Locating a crystal with a given surface energy among films that contain zinc

For 9 films that contain zinc, a surface energy of 0.322 J/m² is sought, within 0.020 J/m². One candidate at a time is calculated, using PET-OMat-S+D3(BJ) in UPET. Earlier calculations give the following values of mean nearest-neighbour distance for the candidates.

```
candidate,crystal structure,film,mean nearest-neighbour distance (Å)
ZnSb(010),Pbca,11.5 Å,2.62
ZnGeN2(11-20),R3m,8.1 Å,1.86
ZnCdTe2(11-20),P3m1,9.0 Å,2.68
MgZn2Cd2Te5(11-20),R3m,6.7 Å,2.69
ZnS(11-20),wurtzite,5.8 Å,2.28
ZnHg2TeS2(100),Imm2,8.6 Å,2.42
ZnSiAs2(110),I-42d,4.0 Å,2.33
MgZn4Se4S(11-20),R3m,4.0 Å,2.37
Zn2TeSe(11-20),R3m,4.1 Å,2.45
```

The choice is guided by earlier results for films that contain zinc. In these, a larger mean nearest-neighbour distance mostly went with a lower surface energy.

The search begins with ZnSiAs2(110). It gives 0.767 J/m². The result is too high. A larger mean nearest-neighbour distance is therefore sought. ZnCdTe2(11-20) is chosen (2.68 Å), and it gives 0.330 J/m². This is the crystal that was looked for, and the search ends.